# Screening crystals of three elements by formation energy

Our search covers 11 crystals of three elements. The target is a formation energy of -0.66 eV/atom with a tolerance of 0.10 eV/atom. Each step is one calculation with PBE+U in VASP.

Earlier calculations provide a useful starting point. The table lists the volume per atom of every candidate.

| candidate | structure | volume per atom (Å³) |
|---|---|---|
| Gd10Cd3Rh | P6_3/mmc | 29.5 |
| Mn4OF6 | Ccce | 12.6 |
| GdFe4Sb12 | Im-3 | 22.7 |
| Lu3NiO6 | Cmc2_1 | 12.5 |
| Gd4Pd3Bi8 | P-4m2 | 27.4 |
| NaV6O15 | Cm | 12.7 |
| Cs5Fe3O6 | I-42d | 24.1 |
| CoAu2F8 | P2_1/c | 15.5 |
| La3VO7 | Cmcm | 14.4 |
| EuHgO2 | P6_322 | 19.1 |
| Li2VF5 | C2/c | 11.1 |

Earlier results for crystals of three elements show that those with a larger volume per atom mostly have a higher formation energy. We use this to guide the choice. Our first calculation is for Mn4OF6. The formation energy is -2.77 eV/atom. The value is below the target. We therefore choose Cs5Fe3O6, which has a larger volume per atom of 24.1 Å³, and obtain -1.55 eV/atom. We are below the target, so the next crystal should have a larger volume per atom. Gd10Cd3Rh fits, with 29.5 Å³, and gives -0.26 eV/atom. From the last two points, a straight line gives a volume per atom of about 27.8 Å³ for the target. We pick Gd4Pd3Bi8, whose volume per atom of 27.4 Å³ is nearest, and obtain -0.61 eV/atom. The result lies within the tolerance, so we have found the crystal we wanted after four runs.